We seek the strain along [110] under uniaxial stress at which Cu2S (P4_32_12) has a transverse strain of 0.42 %, to within 0.04 %. The answer comes from r2SCAN+D3(BJ)-ATM calculations run in the unnamed plane-wave code. Calculations are available only at -1, -0.5, +0.5 and +1 %.

The first setting tried is +0.5 %. It gives -0.20 %. Because a crystal that is stretched in one direction usually shrinks across it, the search can respond to a value that is too low in a definite way. It continues with -1 %. That run gives 0.42 %. This lies within the tolerance of the target, and the search ends.